Adjusting the biaxial strain in its plane to reach a required ionisation energy of InS (single layer)

An ionisation energy of 6.5 eV, within 0.1 eV, is targeted for InS (single layer) by varying the biaxial strain in its plane. All runs were made in GPAW with HSE06@PBE. The structures used were not relaxed with the present method but had been relaxed earlier with PBEsol. The available settings are limited to 0, +1.5, +3 and +6 %.

At 0 %, a value of 6.9 eV is obtained. +3 % was taken next, giving 6.7 eV. This follows because the first run, made at an extreme setting, was too high, so only settings on one side were left. A linear estimate from the last two runs puts the target at about +6.0 %. The closest setting available, +6 %, was used and gives 6.5 eV. The target of 6.5 eV is thus met within tolerance, and the search stops here.

A summary of all runs, in the order of execution, is given here.

```
strain (%)  ionisation energy (eV)
0                              6.9
3                              6.7
6                              6.5
```